For Ni4SiGe3 (Pm), we vary the biaxial strain in the (010) plane until the mean nearest-neighbour distance matches 2.3536 Å to within 0.0008 Å, calculated with PBE in VASP. No setting other than 0, +1, +2 and +3 % can be sampled.

The first run, at 0 %, gives 2.3382 Å. The value obtained so far is too low. It is known that stretching a crystal usually moves its atoms apart, so the search moves to +1 % and obtains 2.3449 Å. From a straight line through the last two runs, the target lies near +2.3 %. Running at the nearest setting, +2 %, yields 2.3487 Å. Linear estimation from the two latest runs gives about +3.3 %. The nearest available setting is +3 %, which returns 2.3537 Å. No further adjustment is required, as this result meets the tolerance.